We want the density of TiAl (P4/mmm) to equal 4.209 g/cm³, within 0.010 g/cm³. The setting we vary is the pressure. Each run is a PBEsol calculation in Quantum ESPRESSO 7.5. Keep in mind that only a few settings are available. They are 0, 3, 6 and 9 GPa.

The first run is at 0 GPa. It gives 3.945 g/cm³. The current value is too low. Here the physics helps, since pressure raises the density. The next setting is therefore 6 GPa. It gives 4.129 g/cm³. The last two runs define a straight line. That line hits the target near 8.6 GPa. We run at 9 GPa, the nearest setting, and obtain 4.213 g/cm³. This is within the tolerance. So the search stops here.